A crystal with a target surface energy from a set of films that contain chromium

One candidate at a time, CHGNet 0.3.0 calculations in the chgnet package give the surface energy of 11 films that contain chromium, until one reaches 0.389 J/m² within 0.050 J/m².

The mean nearest-neighbour distance of each candidate is known from earlier calculations:

| candidate | crystal structure | film | mean nearest-neighbour distance (Å) |
|---|---|---|---|
| CrF2(001) | P2_1/c | 4.7 Å | 2.00 |
| CrSb2(101) | I4/mcm | 10.8 Å | 2.70 |
| CrSb(11-20) | NiAs type | 8.0 Å | 2.71 |
| CrTe(10-10) | NiAs type | 3.6 Å | 2.81 |
| VCrP2(010) | Imm2 | 6.3 Å | 2.33 |
| CrSi2(0001) | P6_222 | 6.3 Å | 2.43 |
| CrAu4(110) | I4/m | 13.8 Å | 2.79 |
| YCrO3(001) | Pnma | 10.4 Å | 2.05 |
| NbCrP(001) | Pnma | 3.7 Å | 2.43 |
| NbCrN(100) | P4/nmm | 7.5 Å | 2.05 |
| CrB(001) | Cmcm | 15.9 Å | 1.96 |

In films that contain chromium, earlier results link a larger mean nearest-neighbour distance mostly to a lower surface energy. This trend guides which candidate comes next. The surface energy of CrF2(001), the first candidate, comes out as 0.495 J/m². The value is above the target. A candidate with a larger mean nearest-neighbour distance, YCrO3(001) at 2.05 Å, gives 1.121 J/m². YCrO3(001) takes the result further from the target, contrary to expectation from its mean nearest-neighbour distance. Other factors matter, and the search continues. Since the value exceeds the target, NbCrP(001) follows, with a larger mean nearest-neighbour distance (2.43 Å) and a result of 1.617 J/m². The rule of thumb fails for NbCrP(001), whose result moved away from the target. So the mean nearest-neighbour distance alone does not determine the outcome. The search continues. Since the value exceeds the target, CrTe(10-10) follows, with a larger mean nearest-neighbour distance (2.81 Å) and a result of 0.361 J/m². The result is within tolerance, and the search ends with this crystal after four runs.